Using VASP 6.6.1 with r2SCAN+D3(BJ), I searched for the pressure at which the minimum direct gap of HCl (I4mm) comes to 5.977 eV, within 0.006 eV. The runs are limited to the following settings: 0, 1, 2, 3 and 4 GPa.

At 3 GPa the result is 6.036 eV. Above target. To see which way to go, the next run is at 2 GPa, with 6.003 eV. A linear estimate gives about 1.2 GPa. The closest available setting is 1 GPa, with 5.973 eV. Close enough to the target of 5.977 eV. Done after three runs.